The aim is to find which of 10 crystals that contain sodium has a band gap of 3.25 eV, within 0.30 eV, calculating one candidate at a time with PBEsol in ABINIT 10.8.3. Listed here is formation energy for the candidates, as found in earlier calculations.

```
candidate	formation energy (eV/atom)
NaWO3 (cubic perovskite)	-2.1905
Na2CdSiO4 (Pmm2)	-1.6541
NaCu3O2 (R-3m)	-0.6083
NaLiTa2Se6 (Cmmm)	-0.6894
RbNa3Li4O4 (Pm)	-1.4405
NaMgF3 (Pnma)	-3.2277
NaMgF3 (Cmcm)	-3.1984
NaLiMgGeO4 (C2/m)	-2.0910
Na2SiO3 (Cmc2_1)	-2.3957
KNaGeF6 (F-43m)	-2.7185
```

Guiding the choice is a rule from earlier results for crystals that contain sodium: as formation energy rises, band gap mostly falls. The first candidate is NaCu3O2, with a band gap of 1.26 eV. Too low. Next is RbNa3Li4O4, whose formation energy of −1.4405 eV/atom is lower, with a result of 2.49 eV. From the last two results, a straight line points to a formation energy of about −1.9547 eV/atom. Closest to that is NaLiMgGeO4, with −2.0910 eV/atom, which gives 3.09 eV. Here the result is within the tolerance around the target 3.25 eV, so this is the crystal sought.